Let's find the biaxial strain in the (100) plane at which the density of Si2Ge2Sn (Cm) hits 4.68 g/cm³, within 0.01 g/cm³. We use GPAW with PBEsol for each run. The list of possible settings is short: -3, -2, -1 and 0 %. Nothing outside that list can be run.

Starting at 0 %, we get 4.48 g/cm³. The value so far is too low. We know that stretching a crystal usually lowers its density, so the next setting should be on the side this points to. That is -1 %, and it gives 4.55 g/cm³.

A straight line through the last two runs reaches the target at about -2.9 %. The nearest setting we can use is -3 %, and it gives 4.68 g/cm³. That falls within the tolerance, so we are done.